This search finds the strain along [010] under uniaxial stress for which SiGe2SnO8 (Pm) reaches a density of 5.92 g/cm³, with a tolerance of 0.01 g/cm³. Runs use MACE-MPA-0 in MACE. Permitted settings for the runs are -4.5, -3, -1.5 and 0 %. Intermediate values are not available.

The search begins at -1.5 %, with a result of 5.86 g/cm³.

The value is too low. Since stretching a crystal usually lowers its density, the next run uses -3 %, which gives 5.89 g/cm³.

A straight line through the last two runs reaches the target near -4.5 %. The nearest available setting, -4.5 %, gives 5.92 g/cm³.

That meets the target within the tolerance. The search stops here after three runs.